At which thickness of a film with (111) faces does the mean nearest-neighbour distance of Cu3Pt (Cu3Au type) reach 2.575 Å, within 0.002 Å? We answer this with r2SCAN calculations in VASP. We can run the calculations only at 4.2, 6.4, 8.5 and 10.6 Å.

We begin with 10.6 Å, which gives 2.583 Å. We begin at the edge of the range and get a value that is too high. This leaves one direction open, so we continue with 6.4 Å and obtain 2.570 Å. The runs at 6.4 Å and 10.6 Å enclose the target, so we pick 8.5 Å between them and obtain 2.574 Å. This meets the target of 2.575 Å: 8.5 Å gives 2.574 Å, after three runs in all.